# The strain along [1-100] under uniaxial stress required for a chosen band gap in LuAl3O6 (R3)

In this exercise, the strain along [1-100] under uniaxial stress is varied until the band gap of LuAl3O6 (R3) equals 4.997 eV within 0.004 eV. The values are calculated with PBE using VASP. Only the settings -1.6, -0.8, 0, +0.8 and +1.6 % may be used for runs. Intermediate values are not accessible.

The calculation at 0 %, our starting point, gives 4.960 eV.

The result lies below the target. To learn in which direction to move, we make a second run at -0.8 % and obtain 4.984 eV.

Drawing a straight line through the two most recent points, we expect the target at roughly -1.23 %. The closest setting we can use is -1.6 %. It gives 5.004 eV.

The search ends without a suitable setting. The results for -1.6 % and -0.8 %, which are adjacent settings, lie on either side of 4.997 eV, yet neither is within the tolerance. Of the two, -1.6 % comes closest, giving 5.004 eV. Interpolating linearly between them, one would reach the target at about -1.32 %.